revPBE+D3(BJ) calculations in CP2K 2026.2 are used to find the biaxial strain in the (0001) plane at which SnS2 (CdI2 type) has a minimum direct gap of 1.550 eV, to within 0.040 eV. Calculations can be done at -3.6, -2.4, -1.2 and 0 % only.

First run at 0 %: 1.224 eV.

With the first run at one end of the range and its value too low, there is only one direction left to search. -1.2 % comes next and yields 1.532 eV. That lies close enough to the target of 1.550 eV, and the search stops here after two runs.